TiRh3 (Cu3Au type): adjusting share of Rh replaced by Zn to reach a set density

At what share of Rh replaced by Zn does TiRh3 (Cu3Au type) have a density of 6.92 g/cm³, within 0.20 g/cm³? PBE runs in SIESTA are used to find out. Runs are possible only at 0, 33.3, 50, 83.3 and 100 %.

Run one: 33.3 %, giving 9.35 g/cm³.
Above target. A second run at 50 % is needed to see the direction, and it gives 8.67 g/cm³.
Drawing a straight line through the last two results puts the target at about 93 %. The run at 100 %, the nearest setting, gives 6.89 g/cm³.
This lies within the tolerance. Done in three runs.